**Search for the pressure that gives Na2CuCl3 (P-3m1) a target mean nearest-neighbour distance**

The question is at which pressure the mean nearest-neighbour distance of Na2CuCl3 (P-3m1) reaches 2.60 Å, within 0.01 Å. Calculations with PBEsol in GPAW answer it. Runs are possible only at the following settings: 0, 3, 6 and 12 GPa.

The first run is made at 12 GPa. It gives 2.50 Å.
The last result was too low. It follows from physics that pressure usually brings the atoms closer together. The search accordingly proceeds to 3 GPa. The run gives 2.60 Å.
This lies within the tolerance. The search ends after two runs.